**Strain along [0001] under uniaxial stress needed to reach a target transverse strain in Ti4C3 (R3m)**

Using PBEsol in VASP, we determine at which strain along [0001] under uniaxial stress the transverse strain of Ti4C3 (R3m) comes to -0.146 %, within 0.030 %. Keep in mind that runs exist only for -2, -1, +1 and +2 %, so the answer must be one of these settings.

The first run, at -1 %, gives 0.163 %. Because a crystal that is stretched in one direction usually shrinks across it, a result that is too high tells us which side to search on. The next run uses +2 % and gives -0.276 %. A straight line through the last two runs reaches the target at about +1.1 %. The nearest available setting is +1 %, which gives -0.146 %. The value is within the tolerance, which completes the search after three runs.

Each run mentioned above appears in the table below, listed in the order of execution.

| strain (%) | transverse strain (%) |
|---|---|
| -1 | 0.163 |
| 2 | -0.276 |
| 1 | -0.146 |